# A target minimum direct gap among crystals of three elements

This search looks for a minimum direct gap of 6.342 eV, within 0.200 eV, among 14 crystals of three elements. Each candidate is calculated in turn with HSE06@PBE in GPAW 26.7.0. The geometries come from an earlier relaxation with PBE. The mean atomic mass is already known for every candidate, as listed below.

\begin{tabular}{lrr}
\hline
candidate & structure & mean atomic mass (u) \\
\hline
CsSbSe2 & P2/c & 103 \\
KAg3O2 & P-3m1 & 66 \\
AlAuO2 & P6\_3/mmc & 64 \\
Al2InAs3 & Cmc2\_1 & 66 \\
CsPbI3 & I4/mcm & 144 \\
Li4Br3Cl & Pm-3m & 38 \\
AlB5N6 & P31m & 14 \\
HfWO5 & Pmm2 & 63 \\
KInSe2 & I-42d & 78 \\
Li2GeO3 & Cmc2\_1 & 22 \\
Al5InN6 & Cm & 28 \\
K2PtC2 & P-3m1 & 59 \\
LiBiO3 & R-3 & 53 \\
Y2Si2O7 & P2\_1/c & 31 \\
\hline
\end{tabular}

Earlier results for crystals of three elements show that a higher mean atomic mass mostly goes with a smaller minimum direct gap. This trend guides the choice of candidates.

1. Our first candidate, AlAuO2, yields 2.523 eV.
2. This falls short of the target. The next candidate has a lower mean atomic mass. We choose AlB5N6, with 14 u, which yields 6.531 eV.

With this result inside the tolerance, the search identifies this crystal and stops.